### Search over biaxial strain in the (100) plane for a target density of CoNiB (Fmmm)

Calculations with SevenNet-0 in SevenNet 0.13.0 are used to find the biaxial strain in the (100) plane at which the density of CoNiB (Fmmm) comes to 8.145 g/cm³, within 0.010 g/cm³. Only the settings -3.6, -2.4, -1.2 and 0 % are available for the runs.

A first run was made at -3.6 %, giving 8.383 g/cm³. Because stretching a crystal usually lowers its density, a value that is too high indicates on which side the next setting should lie. The run is therefore made with -1.2 %. It gives 8.219 g/cm³.

Drawing a straight line through the last two results gives about -0.1 % for the target. At 0 %, the nearest setting available, 8.140 g/cm³ was found. The value is accepted, since it falls within the tolerance of the target. The search ends after three runs.